Among 11 crystals that contain gallium, we look for one with an effective electron mass of 0.097 mₑ within 0.020 mₑ, calculating the effective electron mass with r2SCAN in VASP 6.6.1 for one candidate at a time. A relaxation with LDA provides the crystal structures used here.

The table below collects the band gap of every candidate from earlier calculations.

| candidate | structure | band gap (eV) |
|---|---|---|
| ScGa2InO6 | P-6m2 | 2.56 |
| GaIn2P3 | Cc | 1.60 |
| Al4GaIn3As8 | Amm2 | 1.49 |
| Ga2Cd3SiO8 | Cm | 1.26 |
| AlGaSbAs | P3m1 | 0.83 |
| GaPO4 | C222_1 | 5.45 |
| GaAuC2O6 | R-3 | 1.81 |
| ScGa2InO6 | P-3m1 | 2.94 |
| GaInCd3GeO8 | Cm | 0.98 |
| Sc2AlGaO6 | P-6m2 | 4.03 |
| GaInO3 | P6_3/mmc | 2.39 |

Among crystals that contain gallium, a larger band gap mostly goes with a larger effective electron mass, according to earlier results. The search uses this to pick the next candidate. We begin with GaInO3, which gives 0.231 mₑ. We continue with Al4GaIn3As8, whose band gap is smaller at 1.49 eV, because the last result is too high. This yields 0.114 mₑ. This crystal is the one the search looks for, so it ends here.